This search looks for a crystal with an effective hole mass of 0.242 mₑ, within 0.030 mₑ, among 9 crystals that contain sulfur. The effective hole mass is calculated with RPBE in SIESTA, one candidate at a time. Structure relaxation was done in a separate step with PBE.

Earlier calculations give the band gap for every candidate. They are listed below.

\begin{tabular}{lrr}
\hline
candidate & structure & band gap (eV) \\
\hline
Na2In2S3 & C2/m & 1.543 \\
Li4ZrS3O & Cmc2\_1 & 2.635 \\
Mg2ZnCdS4 & P3m1 & 2.219 \\
LuAlS3 & C2/m & 1.827 \\
Li4TiS3O & Cmc2\_1 & 1.811 \\
Cd2HgSeS2 & P3m1 & 0.455 \\
Li4SnS3O & Cmc2\_1 & 1.796 \\
Zr2HfGeS8 & Pmm2 & 0.304 \\
Cd5Se4S & R3m & 0.808 \\
\hline
\end{tabular}

Earlier results for crystals that contain sulfur show that those with a larger band gap mostly have a larger effective hole mass. This guides the choice of candidates.

1. LuAlS3 is calculated first. It gives 0.565 mₑ.
2. The target is lower than this result. The next choice is Cd5Se4S, whose band gap is smaller, at 0.808 eV. It gives 0.222 mₑ.

This crystal meets the tolerance. The search among candidates is complete.